### Reaching a wanted lattice parameter c in Na2TiO3 (C2/c): a scan of the share of Ti replaced by Sn

The aim is to find the share of Ti replaced by Sn at which the lattice parameter c of Na2TiO3 (C2/c) reaches 11.084 Å, within 0.009 Å. Calculations with PBEsol in the unnamed code are used to answer this. The choice is limited to 0, 25, 50, 75 and 100 %, because runs were possible only at these settings.

We start at 75 %, which gives 11.040 Å. This is too low, and one run does not show which way to go, so a second run is made at 25 %. It gives 10.958 Å. The direction was wrong. A run on the other side, at 100 %, gives 11.085 Å. The difference from the target is within the tolerance, and the search was complete after three runs.